**Lattice parameter c of VCuBr2F (P2/m) as a function of pressure**

The pressure at which the lattice parameter c of VCuBr2F (P2/m) equals 6.9973 Å, to within 0.0200 Å, is found by calculations in UPET with PET-OMat-S. Admissible settings: 0, 2.5, 5 and 10 GPa. No intermediate values can be computed.

At 0 GPa, the first run yields 7.2459 Å. The last result is too high, and pressure usually shortens the lattice parameters. Accordingly, 5 GPa is tried next. It yields 6.9849 Å.

The result lies within the tolerance, and the search stops here, after two runs. By interpolation between the runs, 6.9973 Å lies at about 4.76 GPa.